Rigid-ion Morse calculations in LAMMPS are used to find the strain along [100] under uniaxial stress that gives GeSnO4 (Pmn2_1) a density of 6.639 g/cm³. A result within 0.006 g/cm³ counts as a match. The choice of setting is limited to -2, -1, 0, +1 and +2 %.

At −2 %, the first result is 6.702 g/cm³. The last result was too high. The choice of the next setting follows from the fact that stretching a crystal usually lowers its density. That setting is 0 %. It yields 6.642 g/cm³. That is within the allowed distance from 6.639 g/cm³. The search is complete.